For MnCoNiPd (Pmmm) I look for the biaxial strain in the (001) plane that brings the maximum atomic spin moment to 2.96 μB, give or take 0.01 μB, using LDA in SIESTA. The structures were relaxed beforehand with PBEsol, not with the method used here. My calculations are restricted to -1, -0.5, 0, +0.5 and +1 %, so the answer has to come from those runs.

At −0.5 % the first run gives 2.85 μB. Too low, and the direction is unknown after one run. Second run at 0 %: 2.89 μB. The linear estimate from the last two runs is about +0.87 %. Nearest setting available: +1 %. Result: 2.96 μB. Close enough to 2.96 μB. I stop the search after three runs.

I list the runs above again in the table, in the order in which they were made.

| strain (%) | max. spin moment of an atom (μB) |
|---|---|
| −0.5 | 2.85 |
| 0 | 2.89 |
| 1 | 2.96 |